The effective electron mass of crystals of space group I4mm and a search for a target value

Which of 10 crystals of space group I4mm has an effective electron mass of 0.296 mₑ, within 0.010 mₑ? We calculate the effective electron mass with r2SCAN in the unnamed code, one candidate at a time.

We already know the band gap of each candidate from earlier calculations:

| candidate | band gap (eV) |
|---|---|
| Sr2Ca2BiSbO | 1.17 |
| BaCa3Sb2O | 1.13 |
| Mg2ZrTiO6 | 3.51 |
| HfWO5 | 1.99 |
| Cs2SiI5Br | 0.63 |
| K2SiI5Br | 0.50 |
| Cs4Ca4SbAs2P | 2.02 |
| BaSr3Sb2O | 1.15 |
| Y4Cu4Se3SO4 | 1.81 |
| Ba4I2BrClF4 | 4.97 |

Earlier results give us a rule of thumb for crystals of space group I4mm. When the band gap is larger, the effective electron mass is mostly larger too. This guides which candidate we try.

First candidate: BaCa3Sb2O. Its effective electron mass is 0.224 mₑ. We are below the target. So we look for a larger band gap. Y4Cu4Se3SO4, at 1.81 eV, gives 0.302 mₑ. So the search ends here, after two runs. This is the crystal we wanted.